This search looks for the strain along [0001] under uniaxial stress that brings the density of LuAuSi (P-6m2) to 11.45 g/cm³, with a tolerance of 0.01 g/cm³, using r2SCAN calculations run in GPAW. We were able to run the calculations at 0, +0.75, +1.5 and +2.25 %, and at no other settings.

The first run, at 0 %, gives 11.60 g/cm³. Because stretching a crystal usually lowers its density, a result that is too high tells us which side of the range to try next. We therefore choose +0.75 % and obtain 11.55 g/cm³. A straight line through the last two runs reaches the target at about +2.25 %. The nearest available setting is +2.25 %, which gives 11.45 g/cm³. With 11.45 g/cm³ at +2.25 %, the target of 11.45 g/cm³ is reached within the tolerance after three runs.